To identify which of 17 crystals of three elements has a maximum zone-centre phonon frequency without LO shift of 825 cm⁻¹ within 40 cm⁻¹, we compute the maximum zone-centre phonon frequency without LO shift of individual candidates sequentially with PBEsol in the unnamed code.

Known values of mean atomic mass for the candidates are given below.

| candidate | mean atomic mass (u) |
|---|---|
| BeSnP2 (I-42d) | 47.4 |
| LaIr3Si2 (P6/mmm) | 128.6 |
| Mg4As2S (P-6m2) | 39.9 |
| CoNiO2 (R-3m) | 37.4 |
| SiC2N4 (Pn-3m) | 15.4 |
| AgRhIr2 (P3m1) | 148.8 |
| InAg2Au (P4/mmm) | 131.9 |
| LiGePb (P6_3/mmc) | 95.6 |
| SnTeO4 (Pnma) | 51.7 |
| LuTaS2 (P-6m2) | 105.0 |
| Ge2CO6 (C222) | 28.1 |
| YTaO4 (C2/c) | 55.6 |
| LaRuC (P4/nmm) | 84.0 |
| Si3Sn2Pb3 (P3m1) | 117.9 |
| Ni3Sn2Bi2 (C2/m) | 118.8 |
| Nb2SiC (R-3m) | 56.5 |
| Sc2InN3 (C2/c) | 41.1 |

Among crystals of three elements, previous calculations indicate that a higher mean atomic mass generally accompanies a lower maximum zone-centre phonon frequency without LO shift, and the selection is made accordingly.

The search starts with Ge2CO6, which gives 1147 cm⁻¹. This result is too high, so a crystal with a higher mean atomic mass is chosen next: YTaO4, with a mean atomic mass of 55.6 u. It gives 805 cm⁻¹. Its result meets the target of 825 cm⁻¹, so this is the crystal that was looked for.